Calculations with PET-OMAD-S+D3(BJ), performed in UPET 0.3.1, are used to determine the biaxial strain in the (0001) plane at which the mean nearest-neighbour distance of Al6GaN7 (R3m) equals 1.897 Å to within 0.002 Å. Within this study, a crystal can be evaluated at -3, -1.5, 0, +1.5 and +3 % only.

The first run, at 0 %, gives 1.887 Å.

So far the value is too low. It is known that stretching a crystal usually moves its atoms apart. The search therefore moves to +3 %, and the result is 1.898 Å. The target of 1.897 Å is thereby met within the tolerance, and the search stops here.